The pressure at which RbGeIBr2 (P4/mmm) reaches the target mean nearest-neighbour distance

For RbGeIBr2 (P4/mmm), the mean nearest-neighbour distance is to be brought to 2.80 Å, within 0.01 Å, by varying the pressure. Calculations with PBE+D3(BJ)-ATM in the unnamed plane-wave code supply the values. No setting other than 0, 2, 4 and 8 GPa is available for a run.

Starting at 0 GPa, the calculation returns 3.01 Å. So far the result is too high. It is known that pressure usually brings the atoms closer together. The search therefore moves to 4 GPa, which gives 2.88 Å. The last two runs, joined by a straight line, meet the target near 6.5 GPa. Of the available settings, 8 GPa is closest. It gives 2.80 Å. This is within the tolerance, and the search ends.